### Screening crystals of space group Pm-3m by minimum optical phonon frequency

Among 11 crystals of space group Pm-3m, I looked for one with a minimum optical phonon frequency of 230.6 cm⁻¹, within 7.0 cm⁻¹. I calculated the minimum optical phonon frequency with PBEsol in Quantum ESPRESSO 7.5, one candidate at a time.

For reference, this table shows the mean nearest-neighbour distance of each candidate from earlier calculations.

<table>
<tr><th>candidate</th><th>mean nearest-neighbour distance (Å)</th></tr>
<tr><td>Ta3NbC4</td><td>2.220</td></tr>
<tr><td>Sc3AlO</td><td>2.348</td></tr>
<tr><td>Sc4C3N</td><td>2.295</td></tr>
<tr><td>BaB6</td><td>1.934</td></tr>
<tr><td>Ca3PCl3</td><td>2.809</td></tr>
<tr><td>Pb4TeSe3</td><td>3.096</td></tr>
<tr><td>Ti3PbB</td><td>2.329</td></tr>
<tr><td>Hf3PbB</td><td>2.474</td></tr>
<tr><td>Sc3InO</td><td>2.378</td></tr>
<tr><td>Na3AgO</td><td>2.492</td></tr>
<tr><td>Mg3ZnS4</td><td>2.570</td></tr>
</table>

Earlier results show that, among crystals of space group Pm-3m, a larger mean nearest-neighbour distance mostly goes with a lower minimum optical phonon frequency. This guided which candidate I tried next.

First I calculated Pb4TeSe3 and got 12.8 cm⁻¹.

Since the result was too low, the next candidate needed a smaller mean nearest-neighbour distance. I chose Sc4C3N, with 2.295 Å, and got 227.1 cm⁻¹.

This crystal is the one I was looking for, so the search ends here.